## Finding a crystal with a specified ionisation energy among films that contain silicon

We ask which of 9 films that contain silicon has an ionisation energy of 5.10 eV, within 0.05 eV. We compute the ionisation energy for one candidate at a time with AM05 in SIESTA 5.4.2. The geometries come from an earlier relaxation with PBEsol. Previous calculations provide the band gap for all candidates. The table below collects them.

```
candidate       crystal structure             film  band gap (eV)
ZnSiN2(100)                Pna2_1           13.1 Å          2.206
Si3N4(0001)                P6_3/m            7.3 Å          1.788
Lu2Si2O7(110)                C2/m           10.6 Å          4.269
SnGeSiC(11-20)               P3m1            7.4 Å          0.332
Si2Sn(101)               I4_1/amd  8.0 Å, H-capped          0.771
SiGe(110)             zinc blende  5.9 Å, H-capped          1.591
Si3Ge2(001)                  C2/m  5.3 Å, H-capped          2.262
Si3Ge2C(11-20)               P3m1            3.6 Å          0.532
SiGeSn2(11-20)                R3m  4.2 Å, H-capped          1.812
```

In earlier results for films that contain silicon, a larger band gap usually accompanies a higher ionisation energy. Candidates are chosen with this in mind.

We start with SiGeSn2(11-20), which gives 4.84 eV. This falls short of the target. The next candidate has a larger band gap. We choose Si3Ge2(001), with 2.262 eV, which yields 5.12 eV. The target is met by Si3Ge2(001), with 5.12 eV. The search used two runs in total.